Which of 13 crystals that contain caesium has a mean nearest-neighbour distance of 3.1446 Å, within 0.0400 Å? We answer this by calculating the mean nearest-neighbour distance of one candidate after another with PET-OMAD-S in UPET. The mean atomic mass, known beforehand for all candidates, is given in the table below.

```
candidate            structure  mean atomic mass (u)
CsBiO3        cubic perovskite                 77.98
CsRe2BiO8                P-3m1                 70.19
Cs3BrCl2                 P-3m1                 91.59
Cs2ScTlCl6              P4/mmm                 72.79
CsLiTe                  P4/nmm                 89.15
Cs2WCl6                  Fm-3m                 73.60
CsRbW4N12                F-43m                 62.32
Cs2AgBiI6               P4/mmm                134.41
Cs2CuAsBr6              P4/mmm                 88.37
Cs2Pd3Se4                 Fddd                100.11
Cs2SnCl6                 Fm-3m                 66.36
Cs2Pb2Br3Cl3              P4mm                102.63
Cs2Sn2Br3Cl3              Pmm2                 84.93
```

The choice of candidates follows a trend from earlier results for crystals that contain caesium: a higher mean atomic mass mostly comes with a larger mean nearest-neighbour distance. For Cs2Pb2Br3Cl3, the first candidate, the mean nearest-neighbour distance comes out as 3.0341 Å. Since the result falls short of the target, the next candidate has a higher mean atomic mass. This is Cs2AgBiI6 (134.41 u), which gives 3.1799 Å. The search is thus complete after two runs, with this crystal as the result.